## Worked solution: a target mean nearest-neighbour distance among crystals of space group C2/m

I search 14 crystals of space group C2/m for a mean nearest-neighbour distance of 1.97 Å, allowing 0.03 Å. One candidate at a time, I compute the mean nearest-neighbour distance with PBEsol in VASP 6.6.1. Known in advance is the mean atomic mass of each candidate, as follows.

```
candidate     mean atomic mass (u)
Zr4Hf3N7                      71.3
BiSbTe2Se2                   124.0
V5SnN6                        38.1
Ta2Nb2V3N7                    57.0
Zr6As5C                       77.8
TaAsP                         95.6
NaLiCo2O4                     26.5
Hf4Al6CuAu                    94.7
Sr4IrRuO8                     55.1
Fe5Co2                        56.7
In4GeO8                       50.8
Al7Ni                         30.9
Hf5As5O2                     108.3
Rb2LuYMg8Sb8                  80.2
```

I choose using a trend from earlier results for crystals of space group C2/m: where the mean atomic mass is higher, the mean nearest-neighbour distance is mostly larger as well. First I calculate TaAsP: 2.53 Å. Too high. I move to a lower mean atomic mass and choose In4GeO8 (50.8 u), which gives 2.01 Å. The value is too high, so the next candidate is V5SnN6, with a lower mean atomic mass of 38.1 u. It yields 2.02 Å. With V5SnN6 I went further from the target, contrary to the rule of thumb. The mean atomic mass alone does not decide the matter, and I go on. To bring the value down I need a lower mean atomic mass, so I calculate Al7Ni (30.9 u) and find 2.67 Å. Contrary to the rule of thumb, Al7Ni brings me further from the target. I note that the mean atomic mass is not all that counts and carry on. To bring the value down I need a lower mean atomic mass, so I calculate NaLiCo2O4 (26.5 u) and find 1.97 Å. This crystal meets the requirement, and the search ends.